At which biaxial strain in the (001) plane does the density of FeNi9Pt2 (Cmmm) reach 11.258 g/cm³, within 0.020 g/cm³? We answer this with PBE calculations in VASP. The available settings are 0, +1.5, +3 and +4.5 %, and no others can be used for a run.

Our first calculation is at 0 %. It gives 11.373 g/cm³. So far the result is too high. We know that stretching a crystal usually lowers its density, and this tells us which side to move to. The next setting is +1.5 %, and it gives 11.252 g/cm³. That is within the tolerance, and the search ends here.